### A crystal with a set minimum direct gap, sought among crystals that contain silicon

The task is to find, among 15 crystals that contain silicon, a crystal whose minimum direct gap is 4.016 eV, with a tolerance of 0.200 eV. Each candidate is calculated in turn using PW91 in VASP. Earlier calculations give the mean nearest-neighbour distance for every candidate, as set out in the following table.

```
candidate,structure,mean nearest-neighbour distance (Å)
Si3Ge5,P3m1,2.424
SiGe2,Pm,2.430
MgSiO3,C2/c,1.709
TiSi2O6,C222,1.650
TiSi3O8,P2/m,1.811
Ca2TiSiO6,Fm-3m,1.978
SiGe3,R3m,2.448
SiC,P3m1,1.895
SiSn,P3m1,2.632
Si3N4,I-43d,1.755
TiCd2SiO6,Fm-3m,1.977
Si6GeSn,R3m,2.424
SiGe,Pmna,2.403
Si3SnO8,P2/m,1.827
ZrSi3O8,P2/m,1.833
```

Within crystals that contain silicon, earlier calculations suggest that a larger mean nearest-neighbour distance usually comes with a smaller minimum direct gap. That tendency guides which candidate is tried next. The first candidate is SiGe, whose minimum direct gap comes out as 0.579 eV. That is too low, so the next candidate is a crystal with a smaller mean nearest-neighbour distance: TiSi2O6, whose mean nearest-neighbour distance is 1.650 Å. It gives 4.094 eV. That matches the target, 4.016 eV, and the search ends here.